**Selecting from crystals of space group Fm-3m that contain oxygen by minimum direct gap**

With r2SCAN in the unnamed code, the minimum direct gap of 12 crystals of space group Fm-3m that contain oxygen is calculated in turn to find one within 0.1 eV of 3.8 eV. The formation energy of the candidates, taken from earlier calculations, is listed below.

| candidate | formation energy (eV/atom) |
|---|---|
| Sr2HfTiO6 | -3.5332 |
| SrCaSn2O6 | -2.3868 |
| TiCd2SiO6 | -2.2626 |
| ScPb2BiO6 | -1.7405 |
| Sr6TiO8 | -3.0791 |
| ScTaPb2O6 | -2.5789 |
| TaAlPb2O6 | -2.4306 |
| Sr6SnO8 | -2.7930 |
| Ba2TaInO6 | -2.9800 |
| BaCaZr2O6 | -3.4921 |
| Ba2NaReO6 | -2.5476 |
| Sr2TaAlO6 | -3.3734 |

Earlier results for crystals of space group Fm-3m that contain oxygen show that those with a higher formation energy mostly have lower values of minimum direct gap. This guides the choice. First comes Sr2TaAlO6, which gives 4.2 eV. This is more than the target, which points toward a higher formation energy. Sr6TiO8, with -3.0791 eV/atom, gives 3.8 eV. That meets the target of 3.8 eV, and the search stops after two runs.